Using UPET with PET-OMat-S, candidates among 12 crystals that contain antimony are calculated one by one until one has a density of 7.05 g/cm³, within 0.10 g/cm³. The mean atomic mass, already known, is listed for each candidate:

| candidate | structure | mean atomic mass (u) |
|---|---|---|
| In2SbAs | Pmn2_1 | 106.6 |
| Ga5In2Sb5As2 | Cm | 95.5 |
| InNi2BiSb2 | R3m | 114.1 |
| Ni2Sb2PCl | P2_1 | 71.2 |
| Ge4Bi3SbTe10 | Pm | 128.6 |
| AlIn4Sb2P3 | Cm | 82.3 |
| Ga3Sb2As | Imm2 | 87.9 |
| AgSbTe2 | R-3m | 121.2 |
| Al3SbP2 | I-4m2 | 44.1 |
| Ga3SbAsP | Pm | 72.8 |
| SrHfSb2 | R-3m | 127.4 |
| Al2Ga3Sb3P2 | Cm | 69.0 |

Choice of candidate uses a trend from earlier results: among crystals that contain antimony, those with a higher mean atomic mass mostly have a higher density.

For Ga5In2Sb5As2, taken first, the density is 5.31 g/cm³. To bring the value up, SrHfSb2 is chosen (mean atomic mass 127.4 u, higher). Result: 7.00 g/cm³. Close enough to 7.05 g/cm³, so this crystal is the answer. Stopped after two runs.